Target: a Debye temperature of 388.2 K for TiNiSn (half-Heusler), within 1.0 K. Parameter: share of Ti replaced by Zr. Method: PET-OMAD-S in UPET. Calculations are available only at the following settings: 0, 25, 50, 75 and 100 %.

The search starts at 75 %, with a result of 375.1 K.

This is below the target. Since one run does not show which direction to take, a second run is made at 50 %. It gives 380.6 K.

The linear estimate is 15 %. The next run is therefore at 25 %, and it gives 387.9 K.

This is within the tolerance, and the search ends.